The question here is which share of S replaced by Se brings the density of ZrS2 (CdI2 type) to 4.763 g/cm³, within 0.100 g/cm³. We answer it with HSE06+D3 calculations in VASP. Runs are possible at 0, 16.7, 50, 83.3 and 100 %, and at no other settings.

A first calculation at 16.7 % yields 3.992 g/cm³. That is too low, and a single run does not show which way to go, so the next run is at 0 %. It gives 3.708 g/cm³. A straight line through the last two runs reaches the target at about 62 %. The nearest available setting is 50 %, which gives 4.538 g/cm³. That was a step the right way, but not a big enough one. At 100 %, further along, the result is 5.327 g/cm³. The target lies between the results at 50 % and 100 %, so the next run is at 83.3 %, in between. It gives 5.068 g/cm³. The target of 4.763 g/cm³ turns out to lie in a gap between two neighbouring settings, 50 % and 83.3 %. Neither result is within the tolerance, so no setting qualifies. The closer one is 50 %, with 4.538 g/cm³, and a straight-line estimate between them places the target at about 64 %.

The following table gathers the runs from start to finish, in the order they were made.

| share replaced (%) | density (g/cm³) |
|---|---|
| 16.7 | 3.992 |
| 0 | 3.708 |
| 50 | 4.538 |
| 100 | 5.327 |
| 83.3 | 5.068 |